# Cs2CuSbF6 (P4/mmm): pressure for a specified density

Goal: a density of 5.7 g/cm³ for Cs2CuSbF6 (P4/mmm), within 0.1 g/cm³, set by pressure. All runs are PBEsol calculations in VASP 6.6.1. Calculations can be set up at 0, 2.5, 5 and 10 GPa and at no other settings.

At 0 GPa, the result is 4.9 g/cm³.

The current value is too low, and pressure raises the density. The search therefore moves to 5 GPa. The result there is 5.7 g/cm³. That meets the target within the tolerance. The search stops here after two runs.